The question addressed is at which biaxial strain in the (0001) plane the mean nearest-neighbour distance of MgZnGe2O6 (R3) reaches 1.894 Å, within 0.002 Å. This is answered by rigid-ion Morse calculations in LAMMPS. Only the settings -2, -1, 0, +1 and +2 % are available for the runs.

A first run was made at 0 %, giving 1.876 Å. The result so far is too low. Given that stretching a crystal usually moves its atoms apart, the appropriate next setting is +2 %, and the value obtained with it is 1.894 Å. The result lies within the tolerance of the target, and no further runs are made. In total, two runs were required.